**Finding the thickness of a film with (11-20) faces that gives GaAlAs2 (R3m) the wanted ionisation energy**

I want to find the thickness of a film with (11-20) faces at which GaAlAs2 (R3m) has an ionisation energy of 5.519 eV, to within 0.010 eV. The runs use HSE06@PBE in GPAW. These calculations start from structures relaxed earlier with PBEsol. For reference, the settings that can be run are 4, 8, 12 and 16 Å. Values in between cannot be computed directly.

The first run, at 12 Å, gives 5.494 eV. This is below the target. To see how the value responds, I run at 4 Å as well and get 5.814 eV. The target lies between the results at 4 Å and 12 Å, so the next run is at 8 Å, between them. It gives 5.519 eV. That is close enough to the target of 5.519 eV, and the search stops after three runs.